This section searches 12 crystals that contain molybdenum for a formation energy of −0.9127 eV/atom ± 0.0500 eV/atom. Calculations use r2SCAN in VASP, one candidate at a time. The mean nearest-neighbour distance of each candidate is known from earlier calculations:

| candidate | structure | mean nearest-neighbour distance (Å) |
|---|---|---|
| VMoSi3Ge | Amm2 | 2.5756 |
| NbMoN2 | P-3m1 | 2.1896 |
| TiCu2Mo | P4mm | 2.6035 |
| TiNb2Mo5 | Cm | 2.7232 |
| Ti2MoCN2 | P-3m1 | 2.1241 |
| Zr2HfMoN4 | Pmm2 | 2.2081 |
| AgMo | Cmme | 2.6879 |
| WMo2 | CdI2 type | 2.7303 |
| NbMo2N3 | P-6 | 2.0364 |
| TiMo | C2/m | 2.6020 |
| LiMoS2 | R-3m | 2.4865 |
| Nb2MoN3 | P-3m1 | 2.1841 |

Among crystals that contain molybdenum, a larger mean nearest-neighbour distance has mostly gone with a higher formation energy in earlier results, and the search uses this.

The first candidate is Ti2MoCN2. Its formation energy is −1.2360 eV/atom. This is too low, so a crystal with a larger mean nearest-neighbour distance is next: Zr2HfMoN4, with 2.2081 Å. It gives −1.5707 eV/atom. With Zr2HfMoN4, the search moved away from the target, showing that mean nearest-neighbour distance is not all that counts. Since the value is below the target, LiMoS2 is chosen for its larger mean nearest-neighbour distance (2.4865 Å). Result: −0.9167 eV/atom. This is the crystal being searched for, and the search ends.